We look for the biaxial strain in the (010) plane that brings the volume per atom of Si3Ge2C (Cm) to 17.906 Å³, allowing a deviation of 0.040 Å³. The runs are PET-OMat-S calculations carried out in UPET. Here the available settings are -1, 0, +1 and +2 %, and results exist for no others.

The search opens with a run at −1 %, which gives 17.180 Å³. The result up to now is too low. It is known that stretching a crystal usually gives it more volume, so the setting should be changed in that sense, and we therefore try +1 %, obtaining 17.641 Å³.

A straight line through the last two runs reaches the target at about +2.1 %. The nearest available setting is +2 %, which gives 17.884 Å³. With this result inside the tolerance, the search is finished.